At which strain along [110] under uniaxial stress does the volume per atom of SiGeSn2 (P-4m2) reach 29.369 Å³, within 0.010 Å³? Calculations with LAK in VASP answer this. The data set covers -1, -0.5, 0, +0.5 and +1 % and no other settings.

We start at 0 %. This gives 29.436 Å³. The current value is too high. The next setting is -0.5 %, because stretching a crystal usually gives it more volume. The result is 29.369 Å³. That is within the tolerance. In total the search took two runs.